What biaxial strain in the (100) plane gives SiGe5N8 (Pm) an in-plane stress of 3.52 GPa, within 0.70 GPa? PBEsol calculations in the unnamed code provide the answer. Calculations are available only at -2, -1, +1 and +2 %.

A first run at -2 % yields -7.43 GPa. So far the result is too low, and more stretching needs more tensile stress. The search therefore continues with +1 %, giving 3.47 GPa. The search therefore ends, since the result is within the tolerance.